Calculations with HSE06@PBE in GPAW 26.7.0 are used to find out which biaxial strain in the (001) plane brings the band gap of ZrHfGe2O8 (I-4) to 5.766 eV, to within 0.030 eV. The crystal structures used here had been relaxed beforehand with a different method, PBE. No settings other than 0, +1, +2 and +3 % can be used in the calculations.

The search starts at 0 %, where the result is 5.892 eV. Since the first result was too high and it came from the setting at the very end of the range, the search had to move in the only direction left. This led to +2 %, which gave 5.561 eV. The last two results suggest, using a straight line, that the target lies at about +0.8 %. The run at +1 %, the nearest available setting, gives 5.771 eV. This result is close enough to the target of 5.766 eV, and the search stops after three runs.